I looked for the strain along [001] under uniaxial stress at which ZnS (zinc blende) has a uniaxial stress of −1.1 GPa, within 0.1 GPa. The runs used PBEsol in the unnamed code. Keep in mind that the settings are limited to -2, -1, +1 and +2 %.

At +1 %, the result was 0.6 GPa. We are too high at this point. It is known that more stretching needs more tensile stress. That points to −1 %, which gives −0.6 GPa. Drawing a straight line through the last two points gives about −1.8 %. The closest I could run was −2 %, which gave −1.1 GPa. This lies within the tolerance of the target. The search took three runs.